This section describes a search among 9 crystals that contain boron for a band gap of 4.0 eV, within a tolerance of 0.1 eV. Each candidate was calculated in turn with PBE0@PBE as implemented in GPAW 26.7.0. All structures were taken from an earlier relaxation with rVV10. The table below lists the mean atomic mass of each candidate, which is already known.

\begin{tabular}{lr}
\hline
candidate & mean atomic mass (u) \\
\hline
AlB5N6 (P-62m) & 13.8 \\
AlB3N4 (C2/m) & 14.4 \\
BN (P6\_3/mmc) & 12.4 \\
BN (rock salt) & 12.4 \\
BN (P-6m2) & 12.4 \\
AlBN2 (Amm2) & 16.5 \\
AlB3As2N2 (Pmm2) & 29.7 \\
Al5BN6 (P-62m) & 19.1 \\
BN (R3m) & 12.4 \\
\hline
\end{tabular}

In earlier results for crystals that contain boron, the mean atomic mass and the band gap mostly move in opposite directions, so that a higher mean atomic mass goes with a smaller band gap. We use this to pick candidates. The search begins with BN (P6_3/mmc). Its band gap is 5.6 eV. Since the result is too high, we moved to a higher mean atomic mass and calculated Al5BN6 (19.1 u), obtaining 4.0 eV. This crystal is the one we were looking for, and the search ends here.